# Adjusting strain along [010] under uniaxial stress to reach a target volume per atom for MgZn2O3 (Cmc2_1)

This section describes a search for the strain along [010] under uniaxial stress at which the calculated volume per atom of MgZn2O3 (Cmc2_1) equals 12.25 Å³ within 0.01 Å³. All runs used PBE as implemented in VASP 6.6.1. Runs are available at -1.6, -0.8, 0, +0.8 and +1.6 % and at no other settings.

Starting at 0 %, we obtain 12.32 Å³.

The current value is too high. As stretching a crystal usually gives it more volume, the appropriate next setting is -1.6 %, and this yields 12.26 Å³.

As this falls within the tolerance, the search stops, having taken two runs in total.